Choosing the pressure at which VGaTe4 (P2/m) attains a required volume per atom

This section looks for the pressure at which the volume per atom of VGaTe4 (P2/m) comes to 25.00 Å³ (to within 0.08 Å³). The calculations use PBE+D3(BJ) in the unnamed plane-wave code. The choice of settings is limited to 0, 1, 2 and 3 GPa, and no further values can be calculated.

At 2 GPa, the starting point, the result is 24.48 Å³.

So far the result is too low. Given that pressure lowers the volume per atom, the setting on the side indicated is 0 GPa, and it yields 25.58 Å³.

Drawing a straight line through the last two results, we expect the target at about 1.1 GPa. The nearest setting we can use is 1 GPa. It gives 24.98 Å³.

This is within the tolerance of the target, and the search is complete.